This search goes through 15 crystals that contain europium to find a Fermi velocity of 3.1 ×10⁵ m/s, within 0.1 ×10⁵ m/s. One candidate is calculated at a time, using PBEsol in VASP.

The table below gives the mean atomic mass of each candidate, known in advance.

\begin{tabular}{lrr}
\hline
candidate & structure & mean atomic mass (u) \\
\hline
SrEuNF & R3m & 68 \\
Eu2AuPt & Heusler & 174 \\
EuSiSb2 & P3m1 & 106 \\
Eu3Ga & Fm-3m & 131 \\
EuGeN2 & P3m1 & 63 \\
EuAu2Sn & Heusler & 166 \\
CaEu & P4/mmm & 96 \\
EuSnSb2 & P3m1 & 129 \\
EuGeSb2 & P3m1 & 117 \\
EuSiCO & P3m1 & 52 \\
Eu2TeS & R-3m & 116 \\
EuAg3 & Fm-3m & 119 \\
EuAu3 & Fm-3m & 186 \\
EuCd & R-3m & 132 \\
EuH2 & fluorite & 51 \\
\hline
\end{tabular}

For crystals that contain europium, earlier results show that the Fermi velocity is mostly higher where the mean atomic mass is higher. This helps in choosing which candidate to try. The search starts with EuGeSb2, which gives 2.5 ×10⁵ m/s. The result is below the target. A crystal with a higher mean atomic mass is next, EuAu2Sn at 166 u, and it gives 3.1 ×10⁵ m/s. This is the crystal the search was aiming for.